**Matching a required density among crystals with the cubic Laves structure that contain zinc**

Task: find which of 8 crystals with the cubic Laves structure that contain zinc has a density of 10.7 g/cm³, within 0.3 g/cm³. Density is calculated one candidate at a time with PET-MAD-S 1.6 in UPET 0.3.1.

Mean atomic mass is already known for each candidate:

| candidate | mean atomic mass (u) |
|---|---|
| SrZn2 | 72.8 |
| Zn2Ge | 67.8 |
| TaZn2 | 103.9 |
| ZrZn2 | 74.0 |
| NbZn2 | 74.6 |
| Zn2Si | 52.9 |
| MgZn2 | 51.7 |
| ZnAu2 | 153.1 |

Among crystals with the cubic Laves structure that contain zinc, a higher mean atomic mass has mostly gone with a higher density in earlier results. The search uses this to choose candidates.

First run: MgZn2, giving 5.4 g/cm³.

The value is too low. NbZn2, whose mean atomic mass is higher at 74.6 u, gives 8.4 g/cm³.

From a straight line through the last two points, the target lies at a mean atomic mass of roughly 92.2 u. TaZn2, with 103.9 u, comes closest and gives 11.9 g/cm³.

The search rule, applied to the data collected, narrows the required mean atomic mass to between 74.6 u and 103.9 u. None of the candidates still untested lies inside these limits. TaZn2 came closest, with 11.9 g/cm³. The search is therefore stopped without a crystal that meets the target of 10.7 g/cm³.